# Searching films that contain silicon for a crystal with a target ionisation energy

I wanted to find which of 12 films that contain silicon has an ionisation energy of 4.4 eV, within 0.1 eV, calculating the ionisation energy for one candidate at a time with r2SCAN+rVV10 in VASP. The geometries come from a prior relaxation with r2SCAN.

Earlier calculations provide the band gap for all candidates. I list them here.

| candidate | crystal structure | film | band gap (eV) |
|---|---|---|---|
| SiSn(11-20) | wurtzite | 6.3 Å, H-capped | 2.2 |
| Si5Sn(010) | Imm2 | 17.8 Å, H-capped | 0.7 |
| SiGe(110) | zinc blende | 5.9 Å, H-capped | 1.8 |
| ZnSiN2(11-20) | P3m1 | 9.1 Å | 1.4 |
| SiGe2(100) | Imma | 7.9 Å, H-capped | 1.4 |
| ZrSiO4(110) | I4_1/amd | 9.4 Å | 4.7 |
| SnSiO4(010) | Cmmm | 12.9 Å | 2.1 |
| MgSiN2(11-20) | R-3m | 5.7 Å | 2.7 |
| MgSiO3(11-20) | R3c | 4.8 Å | 4.0 |
| SiC(100) | Pmma | 9.0 Å | 0.3 |
| SiO2(001) | rutile | 4.0 Å | 2.8 |
| SiGe2C(11-20) | P3m1 | 7.1 Å | 0.3 |

To choose among the candidates, I rely on earlier results for films that contain silicon, which show that those with a larger band gap mostly have a higher ionisation energy.

Starting candidate: ZrSiO4(110), result 8.2 eV.

To bring the value down, I picked Si5Sn(010), with a smaller band gap (0.7 eV), and got 4.4 eV.

This is the crystal the search was meant to find, and no further candidates need checking.